We screen 11 crystals of three elements for a mean nearest-neighbour distance of 1.836 Å, with a tolerance of 0.030 Å. Each calculation uses PET-OMat-S+D3(BJ) in UPET 0.3.1 and treats a single candidate.

Each candidate is listed with its known mean atomic mass.

```
candidate  structure  mean atomic mass (u)
B2SbP          P-4m2                  43.6
Sb2Te2S         C2/m                 106.2
Al2InN3         P3m1                  35.1
Al5AsP4          I-4                  33.4
Ga3InN4        P-4m2                  47.5
VAsO5         Pmn2_1                  29.4
Al5GaSb6        P3m1                  77.9
NaNbS2      P6_3/mmc                  45.0
AlOF            Pmmn                  20.7
ZrGeO4          C2/m                  38.0
CaTiO3          P4mm                  27.2
```

In earlier results for crystals of three elements, a higher mean atomic mass usually accompanies a larger mean nearest-neighbour distance. Candidates are chosen with this in mind.

1. The search begins with NaNbS2. Its mean nearest-neighbour distance is 2.564 Å.
2. The value lies above the target, so we move to a lower mean atomic mass. AlOF has 20.7 u and gives 1.853 Å.

With this result inside the tolerance, the search identifies this crystal and stops.